# Which value of the biaxial strain in the (0001) plane gives Zr3HfSe8 (P-3m1) the wanted density

Using PBE+D3(BJ) in the unnamed plane-wave code, we searched for the biaxial strain in the (0001) plane at which Zr3HfSe8 (P-3m1) has a density of 6.02 g/cm³, within 0.01 g/cm³. Only 0, +0.5, +1 and +1.5 % are available as settings for the runs.

A first calculation at 0 % yields 6.16 g/cm³. It is known that stretching a crystal usually lowers its density. The result so far was too high, so the next setting was +1 %. This gave 6.06 g/cm³. A straight line through the last two runs reaches the target at about +1.40 %. The nearest available setting is +1.5 %, which gives 6.02 g/cm³. The target was 6.02 g/cm³, and this result is within the tolerance. The search ended after three runs.